Finding the strain along [001] under uniaxial stress that gives BaGe (Cmcm) the wanted volume per atom

We need the strain along [001] under uniaxial stress that brings the volume per atom of BaGe (Cmcm) to 33.54 Å³, within 0.04 Å³. Runs are made with PBE in SIESTA. The run grid is fixed at -2, -1, 0, +1 and +2 %. Points between these settings cannot be run.

Run 1 at +2 % gives 34.33 Å³. The value so far is too high. Since stretching a crystal usually gives it more volume, the next setting is +1 %. It gives 34.15 Å³.

A linear estimate puts the target near -2.4 %. The run at -2 %, the nearest available, gives 33.55 Å³. The target was 33.54 Å³. This result is within the tolerance, so the search stops.